## Selecting bismuth-doped crystals by their substitution energy

We looked for a substitution energy of 7.7 eV, within 0.2 eV, among 11 bismuth-doped crystals. One candidate at a time was calculated with r2SCAN in the unnamed plane-wave code. Previous calculations give the distance to the site's neighbours of all candidates. They are summarised in the table that follows.

| candidate | crystal structure | defect | mean distance to neighbours (Å) |
|---|---|---|---|
| CdSe | zinc blende | Bi-doped, cell of 32 atoms | 2.85 |
| WSiGe | Amm2 | Bi-doped, cell of 24 atoms | 2.82 |
| TaWN2 | Pmm2 | Bi-doped, cell of 24 atoms | 2.46 |
| MgSe | wurtzite | Bi-doped, cell of 48 atoms | 2.95 |
| CoSi2 | fluorite | Bi-doped, cell of 24 atoms | 2.45 |
| TiTaCN | R3m | Bi-doped, cell of 28 atoms | 2.36 |
| ZrTiP2Cl2 | – | Bi-doped, sheet, cell of 36 atoms | 2.95 |
| Al | hcp | Bi-doped, cell of 48 atoms | 2.98 |
| CaTiO3 | Pnma | Bi-doped, cell of 40 atoms | 2.16 |
| Ga2TeS2 | I4_1md | Bi-doped, cell of 40 atoms | 2.71 |
| MoSiSn | P3_212 | Bi-doped, cell of 27 atoms | 2.89 |

Earlier results for bismuth-doped crystals show that those with a larger distance to the site's neighbours mostly have a lower substitution energy. This trend guides the choice of candidates. Bi-doped Ga2TeS2 was calculated first and gave a substitution energy of 1.2 eV. The last result fell short of the target. We therefore moved to a smaller distance to the site's neighbours and calculated Bi-doped CaTiO3 (2.16 Å), obtaining 8.7 eV. Since the value was above the target, we chose a crystal with a larger distance to the site's neighbours. The choice was Bi-doped TiTaCN, at 2.36 Å, which gave 7.6 eV. It is therefore the crystal that was looked for. The search required three runs.